At what pressure does the lattice parameter a of TiTaSi3Ge (C2) reach 4.8440 Å, within 0.0030 Å? To be settled by PET-OMat-S calculations in UPET 0.3.1. We are restricted to 0, 1.5, 3, 4.5 and 6 GPa. Any other setting cannot be run.

First run at 6 GPa: 4.8144 Å. 3 GPa next, because the value is too low and pressure usually shortens the lattice parameters. Result: 4.8444 Å.

That meets the target of 4.8440 Å within tolerance. No further runs needed. By interpolation between the runs, the setting for exactly 4.8440 Å is about 3.04 GPa.